# On the pressure at which NaSn2As2 (R-3m) attains a set density

Target: a density of 5.606 g/cm³ for NaSn2As2 (R-3m), within 0.020 g/cm³, reached by adjusting the pressure. Each run is a PBEsol calculation in VASP 6.6.1. Only the settings 0, 1, 2 and 3 GPa can be used for runs.

The first run is made at 0 GPa. Result: 5.350 g/cm³. So far the result is too low. It is known that pressure raises the density. The next setting was therefore 2 GPa, which gave 5.615 g/cm³.

The target is reached within the tolerance, and the search is stopped. For exactly 5.606 g/cm³, interpolation gives about 1.93 GPa.